Mean nearest-neighbour distance of AlRu (CsCl type) as a function of biaxial strain in the (111) plane

At what biaxial strain in the (111) plane does the mean nearest-neighbour distance of AlRu (CsCl type) reach 2.530 Å, within 0.002 Å? Calculations with PBEsol in Quantum ESPRESSO 7.5 answer this. We may pick from -2.25, -1.5, -0.75 and 0 %. No other setting can be run.

Run one is at 0 %. It yields 2.577 Å. Here the result is too high. It is known that stretching a crystal usually moves its atoms apart. Following this, we try -0.75 %. It yields 2.561 Å. Next comes a linear estimate. The last two runs point to about -2.20 %. At -2.25 %, the closest setting, the result is 2.530 Å. This is within the tolerance. The search ends.